Searching crystals of space group Pm that contain phosphorus for a given density

Among 12 crystals of space group Pm that contain phosphorus, I looked for one with a density of 4.368 g/cm³ to within 0.080 g/cm³, running MACE-MPA-0+D3(BJ) in MACE 0.3.16 on one candidate after the other.

Here is the mean atomic mass for all candidates, which was known beforehand.

```
candidate      mean atomic mass (u)
Al2Ga2As3P                       56
Al2Ga2InP5                       46
AlGaIn2AsP3                      62
Al2Ga2Sb3P                       74
AlGaIn3P5                        60
LuNbP2I2                         97
GaIn5As5P                        87
Al2Ga5InSb2P6                    59
Ga2PN                            46
AlGa3In4As2P6                    64
ZrTiP2Cl2                        45
Al7Ga2InP10                      38
```

For crystals of space group Pm that contain phosphorus, earlier results link a higher mean atomic mass to a higher density in most cases. This is used to pick the next candidate.

I started with ZrTiP2Cl2 and got a density of 3.256 g/cm³.

Since the value falls short, a candidate with a higher mean atomic mass comes next. That is Al2Ga2Sb3P (74 u), which gives 4.617 g/cm³.

A straight line through the last two results puts the target at a mean atomic mass of about 69 u. Of the remaining candidates, AlGa3In4As2P6 comes closest with 64 u, and it gives 4.530 g/cm³.

The result is above the target, so I moved to a crystal with a lower mean atomic mass, namely AlGaIn3P5 at 60 u. It gives 4.200 g/cm³.

From the last two results, the linear estimate is a mean atomic mass of about 62 u. Among those left, AlGaIn2AsP3 is nearest with 62 u. It gives 4.352 g/cm³.

The search ends with AlGaIn2AsP3, whose value of 4.352 g/cm³ is within tolerance. It took five runs.